## Adjusting pressure to reach a target mean nearest-neighbour distance for Sr2MgReO6 (Fm-3m)

To identify the pressure giving a mean nearest-neighbour distance of 2.09 Å (tolerance 0.01 Å) for Sr2MgReO6 (Fm-3m), we performed PBE calculations in VASP 6.6.1 at several settings. Runs are available at 0, 5, 10 and 20 GPa and at no other settings.

Starting at 0 GPa, we obtain 2.12 Å.

Because pressure usually brings the atoms closer together, a result that is too high points towards 10 GPa. The calculation at that setting gives 2.09 Å. As this falls within the tolerance, the search stops, having taken two runs in total.